I looked for a crystal among 14 point defects in crystals that contain nitrogen with a maximum gap near the Fermi level of 2.163 eV within 0.060 eV, calculating one candidate at a time with PBE in Quantum ESPRESSO. Earlier calculations already give the change in volume per atom of every candidate. They are listed below.

| candidate | crystal structure | defect | change in volume (%) |
|---|---|---|---|
| NaLiSi2Ge2N6 | Cm | 5.56% C | 0.85 |
| Si3Ge3N8 | Pm | O-doped, cell of 28 atoms | 1.88 |
| MgZrN2 | R-3m | Al-doped, cell of 28 atoms | -1.92 |
| AlN | P6_3/mmc | Ge-doped, cell of 32 atoms | 2.07 |
| ScAl2InN4 | Pm | Ge-doped, cell of 32 atoms | 4.95 |
| Ga2InN3 | P3m1 | Al-doped, cell of 36 atoms | -2.49 |
| GaN | Cmc2_1 | C-doped, +1.5% biaxial strain in the (11-20) plane, cell of 32 atoms | 0.07 |
| AlGaB4N6 | P3m1 | 25% Si | 7.66 |
| Al2B3PN4 | Imm2 | 6.67% Si | 1.54 |
| YScInN3 | C2/m | 25% Ge | -0.47 |
| Hf3Ge3N8 | R3 | S-doped, cell of 28 atoms | 5.07 |
| Hf3Si3N8 | R3 | 12.5% C | 2.26 |
| SiGe5N8 | Pm | O-doped, cell of 28 atoms | 1.81 |
| BN | zinc blende | 12.5% Zn | 11.16 |

Earlier results for point defects in crystals that contain nitrogen show that those with a larger change in volume per atom mostly have a larger maximum gap near the Fermi level. I used this to choose the candidates.

1. For Al-doped MgZrN2, the first candidate, the result is 0.959 eV.
2. Too low. I moved to a larger change in volume per atom with Ge-doped ScAl2InN4 (4.95 %), which gives 0.752 eV.
3. Contrary to expectation from change in volume per atom, the result for Ge-doped ScAl2InN4 lies further from the target. The search continues with another candidate. Since the value is too low, the next choice is BN with 12.5% Zn, whose change in volume per atom is larger at 11.16 %. The result is 3.511 eV.
4. The linear estimate from the last two results is a change in volume per atom of about 8.13 %. The closest remaining candidate is AlGaB4N6 with 25% Si, at 7.66 %, giving 2.173 eV.

That meets the target of 2.163 eV, and the search stops after four runs.